# Crystals of space group R3m: a search by density

The candidates are 13 crystals of space group R3m. The goal is a density of 5.898 g/cm³, within 0.400 g/cm³. We calculate the density of one candidate after another, with PBE in the unnamed code.

Each candidate's mean atomic mass is known in advance. It is given below.

| candidate | mean atomic mass (u) |
|---|---|
| Nb4MoCN4 | 53.56 |
| HfTa2Nb2N5 | 79.62 |
| CrCd2NiPt2 | 120.94 |
| InFeCo4NiSb | 73.36 |
| HfSi4C5 | 35.09 |
| ZrTi4V2N7 | 34.47 |
| ZrHf2GeO8 | 54.07 |
| Al2In2Sb3As | 90.48 |
| TaWSiC | 101.22 |
| Ge2SnPb | 117.79 |
| Na3SI | 45.59 |
| Al5AsP4 | 33.37 |
| V2MnCoAs2 | 60.93 |

The rule for crystals of space group R3m is simple. A higher mean atomic mass mostly comes with a higher density. So mean atomic mass guides the search. The first candidate is CrCd2NiPt2. Its density comes out as 10.242 g/cm³. This is too high, so we need a lower mean atomic mass. HfTa2Nb2N5 has 79.62 u. Its result is 12.042 g/cm³. This is further from the target, not closer. So the mean atomic mass is not the only factor. We go on with the search after HfTa2Nb2N5. As the value is too high, the search moved to a lower mean atomic mass, taking ZrTi4V2N7 (34.47 u). The outcome was 5.911 g/cm³. This crystal fits. The search stops here.